I search 13 crystals of space group P-3m1 for an effective electron mass of 0.56 mₑ ± 0.02 mₑ, calculating one candidate after another with r2SCAN in VASP 6.6.1. Known band gaps from earlier calculations, one per candidate:

| candidate | band gap (eV) |
|---|---|
| KTlBr2 | 3.71 |
| Li6NCl3 | 2.60 |
| Sc2AlN3 | 0.77 |
| CaMg2Se3 | 2.88 |
| CdPb2Te3 | 0.34 |
| BaHfN2O8 | 3.73 |
| YBiO3 | 2.53 |
| BaSr2O3 | 3.17 |
| Zr2HfO6 | 3.95 |
| KInBr2 | 3.10 |
| Hf3SnPb2O9 | 2.59 |
| GaAg2BiO4 | 0.88 |
| CaMg2N2 | 2.76 |

Among crystals of space group P-3m1, a larger band gap has mostly gone with a larger effective electron mass in earlier results. This guides which candidate I try next.

The search begins with KInBr2, with an effective electron mass of 0.41 mₑ. That is too low, so I turn to a crystal with a larger band gap: Zr2HfO6, at 3.95 eV. It gives 0.94 mₑ. Fitting a straight line to the last two results gives a band gap of about 3.34 eV. The nearest candidate left is BaSr2O3, at 3.17 eV, which gives 0.54 mₑ. This crystal meets the target, which ends the search after three runs.